**Finding the biaxial strain in the (010) plane that gives Li2PNO2 (Cmc2_1) the volume per atom we want**

Our goal here is a volume per atom of 9.84 Å³ for Li2PNO2 (Cmc2_1), within 0.02 Å³. We vary the biaxial strain in the (010) plane and calculate each setting with PBEsol in VASP. The runs are limited to 0, +1, +2 and +3 %, and nothing in between.

At +3 %, our first calculation gives 9.98 Å³. Right now we are too high. Here the physics helps: stretching a crystal usually gives it more volume. That points us to +2 %, which gives 9.84 Å³. That is within the tolerance, so we stop here after two runs.